The aim was to find, among 15 crystals of space group P4/mmm, a crystal with a mean nearest-neighbour distance of 2.60 Å within 0.03 Å. Calculations used LDA in VASP 6.6.1, one candidate after another.

The table gives the mean atomic mass, known beforehand for all candidates.

```
candidate  mean atomic mass (u)
BaCaZr2O6                 45.59
TiTaCu2                   88.98
LaScAl2O6                 33.38
Ca2TiSnO6                 34.27
InAgO                     79.56
BaSrHf2O6                 67.79
WMoO6                     46.97
SrWSeO2                   76.49
YScCu2                    65.24
NiSi                      43.39
ScSn2BiO6                 58.73
TiPbSeO2                  73.21
MgTiPt2                  115.58
RuMo                      98.51
TiRuSi2                   51.28
```

Among crystals of space group P4/mmm, a higher mean atomic mass mostly goes with a larger mean nearest-neighbour distance, according to earlier results. This trend guided the search.

RuMo was calculated first. It gives 2.71 Å.

To lower the result, we chose TiTaCu2, whose mean atomic mass is lower (88.98 u). This gives 2.58 Å.

TiTaCu2 gives 2.58 Å, which meets the target of 2.60 Å. In total we made two runs.